This search looks for the pressure that gives KLaZrNbO6 (F-43m) a density of 5.531 g/cm³, within 0.020 g/cm³. Each run is a calculation with SevenNet-0 in SevenNet. Runs were possible at a fixed set of values, namely 0, 2.5, 5 and 10 GPa.

At 10 GPa, the first calculation yields 5.716 g/cm³.

The result is too high. Basic physics says that pressure raises the density. This makes 2.5 GPa the sensible next setting. It returns 5.489 g/cm³.

The last two runs define a straight line. It hits the target at roughly 3.9 GPa. At 5 GPa, the nearest setting, the value is 5.566 g/cm³.

The search ends without a match. Settings 2.5 GPa and 5 GPa are neighbours, and the target of 5.531 g/cm³ lies between their results. Neither result is within the tolerance, though. The closer of the two is 5 GPa, at 5.566 g/cm³. A straight line between them would reach the target at about 3.9 GPa.